I sought the biaxial strain in the (001) plane at which the minimum optical phonon frequency of CoNiSi4 (P4/mmm) comes to 109 cm⁻¹ with a tolerance of 2 cm⁻¹, running SevenNet-0 calculations in SevenNet at several settings. The available data are limited to the settings -4.5, -3, -1.5 and 0 %.

The first run, at 0 %, gives 103 cm⁻¹. I began at one end of the range of settings, and the result there was too low. All remaining candidates lie on the opposite side, so the second run uses -1.5 %. It gives 104 cm⁻¹. I continued in the same direction, to -3 %, since the previous step had not gone far enough. The result there is 113 cm⁻¹. I have to conclude that none of the available settings is within the tolerance. The results for the neighbours -3 % and -1.5 % bracket the target of 109 cm⁻¹. Of these, -3 % comes closest, giving 113 cm⁻¹. A straight line through the two results would meet the target at roughly -2.3 %.